**Looking for the right band gap among crystals that contain phosphorus**

Among 11 crystals that contain phosphorus, we calculate the band gap of one candidate at a time with RPBE+D3 in GPAW, looking for one within 0.050 eV of 1.161 eV. The atomic positions and cell shapes come from an earlier relaxation with PBE.

The mean atomic mass of every candidate is already known:

\begin{tabular}{lr}
\hline
candidate & mean atomic mass (u) \\
\hline
AlGa2P3 (P6\_3mc) & 43 \\
Li2PbPN (P4/mmm) & 53 \\
Na2PbPN (P4/mmm) & 60 \\
AlIn5P6 (P3m1) & 66 \\
In2AsP (Cm) & 84 \\
Ga2SbP (R-3m) & 73 \\
Al3In2As3P2 (Cm) & 60 \\
Al2SbP (P-4m2) & 52 \\
Al3BAs2P2 (Pmm2) & 38 \\
AlGaInP3 (P3m1) & 51 \\
Ga5Sb2As2P (Imm2) & 77 \\
\hline
\end{tabular}

The choice is guided by a pattern seen earlier in crystals that contain phosphorus. Those whose mean atomic mass is higher mostly have a smaller band gap.

1. Our first calculation, for In2AsP, gives 0.000 eV.
2. The value lies below the target. A crystal with a lower mean atomic mass should help, so Li2PbPN (53 u) is next, giving 0.000 eV.
3. The result is below the target, so we turn to a crystal with a lower mean atomic mass, namely AlGa2P3 (43 u), which gives 1.541 eV.
4. The result is above the target, so we turn to a crystal with a higher mean atomic mass, namely Al2SbP (52 u), which gives 0.699 eV.
5. A linear estimate from the last two results points to a mean atomic mass near 47 u. Of those still untested, AlGaInP3 is closest at 51 u, and it comes out at 1.144 eV.

With this result, the search is over: this is the crystal we wanted, found after five runs.